# Among films that contain magnesium, one crystal with the wanted ionisation energy

Among 10 films that contain magnesium, a crystal is sought whose ionisation energy is 6.61 eV, within 0.07 eV. Each candidate is calculated in turn with r2SCAN, using VASP 6.6.1. From earlier calculations, the candidates have the following values of band gap.

```
candidate	crystal structure	film	band gap (eV)
MgZn2Se3(11-20)	P3m1	4.1 Å	3.0
MgCdSeS(11-20)	P3m1	4.2 Å	3.2
MgTe(110)	rock salt	8.4 Å	1.4
LiMgAs(110)	half-Heusler	6.6 Å	1.6
MgGeN2(11-20)	R3m	4.8 Å	1.0
MgSe(001)	rock salt	5.4 Å	3.1
MgTe2(110)	Pa-3	7.4 Å	1.2
Sr2MgWO6(100)	I4/m	8.3 Å	2.1
NaMgF3(001)	Pnma	5.3 Å	6.6
MgGeP2(010)	Pna2_1	4.1 Å	1.8
```

Earlier results for films that contain magnesium show that those with a larger band gap mostly have a higher ionisation energy. This guides the choice of candidates. For the first candidate, Sr2MgWO6(100), the ionisation energy is found to be 5.53 eV. Since the result is too low, MgCdSeS(11-20) is chosen next for its larger band gap of 3.2 eV. The result is 6.61 eV. This crystal is the one sought, and the search ends here.